## A target mean nearest-neighbour distance among crystals of space group I4_1md

Calculations with WC in SIESTA 5.4.2 are used to find which of 10 crystals of space group I4_1md has a mean nearest-neighbour distance of 2.05 Å. Candidates are taken one by one, and a deviation of up to 0.03 Å is accepted.

The candidates and their known mean atomic masses are as follows.

\begin{tabular}{lr}
\hline
candidate & mean atomic mass (u) \\
\hline
NbNO & 41.0 \\
LaNiSi & 75.2 \\
TiSiO4 & 23.3 \\
NbP & 61.9 \\
TaAs & 127.9 \\
TaAlO4 & 45.3 \\
GeSnO4 & 42.6 \\
NbAs & 83.9 \\
TiMoN & 52.6 \\
SiGeO4 & 27.5 \\
\hline
\end{tabular}

The search relies on a trend seen in earlier results for crystals of space group I4_1md. Those with a higher mean atomic mass mostly have a larger mean nearest-neighbour distance.

First comes GeSnO4, with a mean nearest-neighbour distance of 1.93 Å. That is too low, so the next candidate has a higher mean atomic mass: TaAlO4, with 45.3 u. It gives 1.91 Å. For TaAlO4 the value went the wrong way, contrary to the rule of thumb. The mean atomic mass alone does not decide the outcome, and the search continues. Since the value is too low, NbP is chosen next for its higher mean atomic mass, 61.9 u. It gives 2.53 Å. A straight line through the last two results puts the target at a mean atomic mass of about 49.0 u. Of the remaining candidates, TiMoN comes nearest, with 52.6 u, and gives 2.05 Å. This crystal is the one that was looked for, and the search ends after four runs.